The aim is to find, among 9 crystals that contain tungsten, a crystal whose maximum zone-centre phonon frequency without LO shift is 566.1 cm⁻¹ to within 8.0 cm⁻¹. The maximum zone-centre phonon frequency without LO shift was computed with rVV10 in VASP, one candidate at a time. For each candidate, the mean nearest-neighbour distance is already known from earlier calculations, as listed below.

| candidate | structure | mean nearest-neighbour distance (Å) |
|---|---|---|
| WMoSe4 | P-6m2 | 2.58 |
| WMo3S8 | P-6m2 | 2.44 |
| NbWTe4 | P-6m2 | 2.81 |
| WTeS | P3m1 | 2.57 |
| WSi2 | I4/mmm | 2.63 |
| WO3 | ReO3 type | 1.92 |
| WSe3 | ReO3 type | 2.49 |
| WS2 | R3m | 2.44 |
| NbWS4 | P-6m2 | 2.47 |

Earlier results for crystals that contain tungsten show that those with a larger mean nearest-neighbour distance mostly have a lower maximum zone-centre phonon frequency without LO shift. We use this to guide the choice of candidates.

The search begins with WSe3. Its maximum zone-centre phonon frequency without LO shift is 212.8 cm⁻¹. This is too low, so the next candidate should have a smaller mean nearest-neighbour distance. We chose WO3, with a mean nearest-neighbour distance of 1.92 Å, which gives 562.3 cm⁻¹. The search is complete: this is the crystal being looked for.